### A target band gap among crystals of space group R-3

The task was to identify, among 10 crystals of space group R-3, a crystal with a band gap of 7.67 eV ± 0.20 eV. I calculated candidates one by one using WC in FLEUR MaX-R8.1. I took the structures from an earlier relaxation at the r2SCAN level. Below, each candidate is shown with its mean atomic mass, known in advance.

\begin{tabular}{lr}
\hline
candidate & mean atomic mass (u) \\
\hline
RbAsF6 & 34 \\
HfZnO3 & 58 \\
CdPbO3 & 74 \\
CaSnO3 & 41 \\
KNbO3 & 36 \\
La3Rh2 & 125 \\
NaNbO3 & 33 \\
LiNbO3 & 30 \\
RbPF6 & 29 \\
ZnSnO3 & 46 \\
\hline
\end{tabular}

Earlier results for crystals of space group R-3 link the two properties: a higher mean atomic mass mostly means a smaller band gap. I pick the candidate accordingly. Starting candidate: HfZnO3, result 3.85 eV. To bring the value up, I picked RbPF6, with a lower mean atomic mass (29 u), and got 7.65 eV. This crystal is the one I was looking for.